Search over pressure for a chosen Young's modulus in Li2Se (antifluorite)

Aim: find the pressure at which Li2Se (antifluorite) has a Young's modulus of 74 GPa, within 1 GPa. Calculations with PBEsol in Quantum ESPRESSO 7.5. Runs can be set up at 0, 1.5, 3 and 6 GPa. Intermediate settings are not possible.

The first calculation, at 0 GPa, yields 65 GPa.
The starting setting was the end of the available range, and its value was too low. The search can move in one direction only. Next: 3 GPa, giving 74 GPa.
That meets the target 74 GPa within tolerance. Search stopped after two runs.